Calculations with r2SCAN in VASP are used to find a suitable pressure for HfAu2 (I4/mmm). The target is a maximum zone-centre phonon frequency without LO shift of 156 cm⁻¹. The tolerance is 1 cm⁻¹. Only the settings 0, 3, 6 and 9 GPa are available for runs.

Run one uses 0 GPa. It yields 145 cm⁻¹.
With 3 GPa, the second run gives 150 cm⁻¹. It is chosen because the first run, made at the end of the range, gave a value that is too low. Only one side of the range was left to search.
A linear estimate from the last two runs puts the target near 6.6 GPa. The closest setting that can be used is 6 GPa. It gives 156 cm⁻¹.
The result matches the target of 156 cm⁻¹ within the tolerance. No further runs are needed.